# Finding the share of Cu replaced by Au that gives Mn3Cu3Sn2 (Amm2) a chosen lattice parameter a

The question is which share of Cu replaced by Au gives Mn3Cu3Sn2 (Amm2) a lattice parameter a of 4.52 Å, with a tolerance of 0.01 Å. Runs with MACE-MPA-0 in MACE settle it. We can run the calculation only at 0, 33.3, 66.7 and 100 %.

The first run, at 66.7 %, gives 4.58 Å. The value exceeds the target, and one point alone gives no direction. We therefore run at 0 % and find 4.43 Å. A linear estimate from the last two runs places the target near 40 %. We run at 33.3 %, the closest available setting, and obtain 4.52 Å. The result is close enough to the target of 4.52 Å, so no further run is needed.

The runs discussed so far are summarised in the following table, in chronological order.

| share replaced (%) | a (Å) |
|---|---|
| 66.7 | 4.58 |
| 0 | 4.43 |
| 33.3 | 4.52 |